We look for a crystal with a density of 2.785 g/cm³, allowing 0.300 g/cm³, among 15 crystals that contain phosphorus. One candidate at a time is calculated with PBEsol in the unnamed code.

The mean atomic mass of each candidate is already known and is listed in the table below.

```
candidate          mean atomic mass (u)
Si3P4 (Fd-3m)                     29.74
Nb3P2C (R32)                      58.78
In4AsP3 (P-43m)                   78.39
GaNi5P (P4/mmm)                   56.31
VP (P6_3/mmc)                     40.96
AlGaPN (I-4m2)                    35.42
Sn3P4 (P6_3/m)                    68.58
LiBiPCl (Pmn2_1)                  70.59
CaPd2P2 (I4/mmm)                  62.97
Ga2In4Sb5P (P3m1)                103.21
Ga4SbAsP2 (I-42m)                 67.19
TaWMoP3 (P3m1)                    92.28
Ta2P3 (P-6m2)                     90.96
LiPSO (P3m1)                      21.49
In5As4P (Imm2)                    90.48
```

Within crystals that contain phosphorus, the density has mostly been higher where the mean atomic mass is higher, according to earlier results. This rule, limited to crystals that contain phosphorus, steers the choice of candidates.

1. We begin with AlGaPN. Its density comes out as 4.563 g/cm³.
2. Because this is too high, we try LiPSO, which has a lower mean atomic mass (21.49 u), and obtain 2.815 g/cm³.

This is close enough to 2.785 g/cm³, so this crystal is the answer to the search.